### Among cadmium-doped crystals that contain sulfur, a crystal with the wanted gap between filled and empty levels

We search 11 cadmium-doped crystals that contain sulfur for a gap between filled and empty levels of 2.6 eV, within 0.1 eV, and calculate the gap between filled and empty levels for one candidate at a time with HSE06 in the unnamed code.

The table below lists the distance to the site's neighbours for each candidate, taken from earlier calculations.

```
candidate,crystal structure,defect,mean distance to neighbours (Å)
ZnCu2SiS4,Pmn2_1,"Cd-doped, cell of 32 atoms",2.527
In2Ag2Se3S,C2,"Cd-doped, cell of 32 atoms",2.616
Cu2HgGeS4,Pmn2_1,"Cd-doped, cell of 32 atoms",2.552
MgHgS2,Cm,"Cd-doped, cell of 32 atoms",2.542
ZnS,P6_3mc,"Cd-doped, cell of 48 atoms",2.494
ZnAg2SiS4,Pc,"Cd-doped, cell of 32 atoms",2.523
Cu2SiS3,Cmc2_1,"Cd-doped, cell of 36 atoms",2.534
ZnGa2S4,P-42m,"Cd-doped, cell of 28 atoms",2.510
Ga2S3,P6_1,"Cd-doped, cell of 30 atoms",2.537
Sc2S3,Fddd,"Cd-doped, cell of 40 atoms",2.687
Mg2ZnSe2S,Cmc2_1,"Cd-doped, cell of 48 atoms",2.581
```

Earlier results for cadmium-doped crystals that contain sulfur show that those with a larger distance to the site's neighbours mostly have a smaller gap between filled and empty levels. I use this to guide the choice. The search opens with Cd-doped ZnAg2SiS4, which gives 2.8 eV. Because the result is too high, we move to a larger distance to the site's neighbours and choose Cd-doped ZnCu2SiS4 (2.527 Å). Its result is 2.6 eV. This matches 2.6 eV within the tolerance, so the search ends here after two runs.